The question addressed here is which pressure gives VO (I4/mmm) a lattice parameter a of 2.981 Å, with a tolerance of 0.002 Å. The answer is obtained from PBE calculations in Quantum ESPRESSO. Runs can be carried out at 0, 2, 4 and 8 GPa only.

At 0 GPa, the starting point, the calculation returns 3.023 Å. With the value too high, the relation that pressure usually shortens the lattice parameters determines the side on which to continue. The run at 4 GPa returns 3.001 Å. A straight line through the last two runs reaches the target at about 7.6 GPa. The nearest available setting is 8 GPa, which gives 2.981 Å. This result is within the tolerance, and the search ends after three runs.